Pressure and the density of Fe2CoNi (Heusler)

The task for Fe2CoNi (Heusler) is to find the pressure that brings its density to 8.873 g/cm³, within 0.030 g/cm³, using EAM calculations in LAMMPS 22 Jul 2025. We can run at 0, 3, 6 and 12 GPa, with nothing in between.

Run 1, at 0 GPa, comes out at 8.313 g/cm³. With the value too low and the fact that pressure raises the density, 6 GPa is the next setting to run. It yields 8.614 g/cm³. Fitting a straight line to the last pair of runs points to about 11.2 GPa. At 12 GPa, the nearest setting on offer, the result is 8.885 g/cm³. Close enough to 8.873 g/cm³. Done after three runs.